At which biaxial strain in the (001) plane does the in-plane stress of CoNiPdPt (Pm) reach -3.156 GPa, within 0.300 GPa? Calculations with PBEsol in VASP answer this. At settings other than -1, -0.5, +0.5 and +1 %, no runs can be done.

Starting at -0.5 % yields -1.492 GPa.

Next is -1 %, chosen because more stretching needs more tensile stress and the value so far is too high. It gives -3.118 GPa. The target of -3.156 GPa is met within the tolerance, and the search is complete after two runs.